Task: find the biaxial strain in the (10-10) plane at which TiZnCO (R3m) has a volume per atom of 13.031 Å³, give or take 0.020 Å³. Each run uses PBE in the unnamed plane-wave code. Calculations can be run at 0, +0.5, +1 and +1.5 %, and at no other setting.

The first run is at +1 %. It gives 12.983 Å³. The current value is too low. It is known that stretching a crystal usually gives it more volume. This points towards +1.5 %, which gives 13.059 Å³. Settings +1 % and +1.5 % sit next to each other. Their results lie either side of 13.031 Å³. Neither falls within the tolerance. The best available is +1.5 %, at 13.059 Å³. Drawing a line between the two results gives about +1.32 %.